We're looking among 9 crystals of space group I-4 for one with an effective hole mass of 0.43 mₑ, give or take 0.10 mₑ. Each candidate is calculated with LDA in SIESTA, one after the other.

We can start from what earlier calculations tell us, namely the minimum direct gap of each candidate:

| candidate | minimum direct gap (eV) |
|---|---|
| Ga2CdTe4 | 1.042 |
| Li2CuPS4 | 2.027 |
| Al2CdTe4 | 1.763 |
| BaW2PbO8 | 3.715 |
| In2CdTe4 | 0.698 |
| Zn2SiSnP4 | 1.429 |
| LiAl2AgTe4 | 1.960 |
| ZrHfSn2O8 | 3.149 |
| Zn4SiGeO8 | 2.593 |

So for crystals of space group I-4, the earlier results suggest a rule: when the minimum direct gap is larger, the effective hole mass is mostly larger too. We use that to pick candidates. For the first run we take Zn2SiSnP4 and get 0.23 mₑ. The result is below the target, so we pick a crystal with a larger minimum direct gap, namely Al2CdTe4 at 1.763 eV, and get 0.27 mₑ. The linear estimate says a minimum direct gap of about 3.099 eV. The best match left is ZrHfSn2O8, with 3.149 eV, and it comes out at 1.83 mₑ. A straight line through the last two results puts the target at a minimum direct gap of about 1.905 eV. Of the crystals left, LiAl2AgTe4 comes nearest with 1.960 eV, and it gives 0.39 mₑ. Since the result is within the tolerance of the target value, this is the crystal we wanted.